There are 11 candidates, all crystals of two elements. The goal is a longitudinal speed of sound of 5.5 km/s, with a tolerance of 0.1 km/s. Calculations use PBEsol in Quantum ESPRESSO, one crystal at a time.

Each candidate has a mean nearest-neighbour distance from earlier calculations. These are listed below.

```
candidate           mean nearest-neighbour distance (Å)
MgS (rock salt)                                  2.5902
LiC (Immm)                                       1.7185
SrF2 (fluorite)                                  2.4930
TaV2 (cubic Laves)                               2.6348
TaAs2 (I4/mmm)                                   2.7599
BeH2 (P3_121)                                    1.4301
TiAl2 (Cmcm)                                     2.7199
BeNi (CsCl type)                                 2.2377
InPd3 (Cu3Au type)                               2.8067
LiMg (WC type)                                   3.0917
WMo (CsCl type)                                  2.7193
```

For crystals of two elements, mean nearest-neighbour distance and longitudinal speed of sound tend to move in opposite directions. Earlier results show a larger mean nearest-neighbour distance mostly paired with a lower longitudinal speed of sound. This steers the choice.

1. The opening candidate, BeH2, yields 8.7 km/s.
2. The value lies above the target. A candidate with a larger mean nearest-neighbour distance is needed. MgS, at 2.5902 Å, gives 7.5 km/s.
3. The result exceeds the target. So the search moves to a larger mean nearest-neighbour distance, picking LiMg (3.0917 Å). The result is 5.5 km/s.

This crystal fits the requirement. No further candidates are needed.